The aim is to find, by calculation with r2SCAN in VASP, the pressure for which the lattice parameter a of KNaH4N2 (Pm) equals 4.36 Å within 0.03 Å. Calculations are available at 0, 1.5, 3 and 4.5 GPa and at no other settings.

The first run, at 3 GPa, gives 4.18 Å. It is known that pressure usually shortens the lattice parameters. Given a value that is too low, the search turns to 0 GPa, where the result is 4.61 Å. Drawing a straight line through the two latest points, one expects the target at roughly 1.7 GPa. At 1.5 GPa, the nearest setting available, the calculation gives 4.37 Å. Here the result agrees with the target of 4.36 Å to within the tolerance, and the search closes after three runs.